The question was at which share of Sr replaced by Ca the volume per atom of BaSr3Sb2O (I4mm) comes to 28.614 Å³, within 0.200 Å³. We answered it with r2SCAN calculations in the unnamed plane-wave code. Calculations are available only at 0, 33.3, 66.7 and 100 %.

The first run, at 66.7 %, gave 29.963 Å³. The value was too high, but one run cannot show the direction. We therefore ran a second calculation at 33.3 % and obtained 31.349 Å³. Drawing a straight line through the last two results gives about 99 % for the target. The closest setting available, 100 %, gave 28.567 Å³. This meets the tolerance. In total, the search required three runs.